This run series determines the biaxial strain in its plane at which the mean nearest-neighbour distance of WTe2 (single layer) reaches 2.742 Å, within 0.001 Å. Each run is a SevenNet-0 calculation in SevenNet. Only the settings -1.5, -0.75, 0, +0.75 and +1.5 % are available for runs.

The first run is at +0.75 %. It gives 2.734 Å. The value is too low. One run is not enough to know which way to go. A second run at -0.75 % provides this. It gives 2.738 Å. The last two results define a straight line. This line meets the target at about -2.25 %. The next run uses the nearest setting, -1.5 %, and gives 2.743 Å. The target of 2.742 Å is reached within the tolerance. The search stops after three runs.